### The thickness of a film with (10-10) faces required for a chosen work function in LiC6 (P6/mmm)

The task is to find the thickness of a film with (10-10) faces that puts the work function of LiC6 (P6/mmm) at 6.435 eV, with a tolerance of 0.040 eV. We calculate with r2SCAN, using the unnamed plane-wave code. The available settings are 3.7, 7.5, 11.2 and 14.9 Å. There are no runs at any other setting.

Starting point: 7.5 Å, which gives 5.703 eV.
That is too low, and one run does not tell us which way to go. So a second run at 14.9 Å: it gives 5.586 eV.
Wrong direction. We go to 3.7 Å, on the other side, and get 6.431 eV.
That is close enough to 6.435 eV, within the tolerance, so the search ends after three runs.